### The volume per atom of InCuAgSn (Pm) as a function of the strain along [001] under uniaxial stress

We want to find the strain along [001] under uniaxial stress at which the volume per atom of InCuAgSn (Pm) reaches 19.481 Å³, within 0.004 Å³. To answer this, we run PET-OMAD-S calculations in UPET. For this question, results are available only for -3, -2, -1 and 0 %.

Our starting point is -3 %. There the result is 19.395 Å³.

We know that stretching a crystal usually gives it more volume. With the current value too low, this points to -1 % as the next setting, and the run there gives 19.443 Å³.

If we draw a straight line through the last two results, it meets the target near +0.6 %. We therefore run at 0 %, the closest available setting, and obtain 19.480 Å³.

Since this falls within the tolerance, the search ends after three runs.